## Finding the strain along [010] under uniaxial stress at which Ge3SnO8 (Immm) reaches a chosen volume per atom

Using UPET 0.3.1 and PET-OMat-S+D3(BJ), we search for the strain along [010] under uniaxial stress at which Ge3SnO8 (Immm) reaches a volume per atom of 10.25 Å³ within 0.01 Å³. Calculations are available only at the following settings: -0.8, 0, +0.8 and +1.6 %.

We begin at 0 % and obtain 10.31 Å³. Recall that stretching a crystal usually gives it more volume. The value so far being too high, the next run takes -0.8 %, and the result is 10.25 Å³. We have reached the target of 10.25 Å³ within the tolerance, so we stop.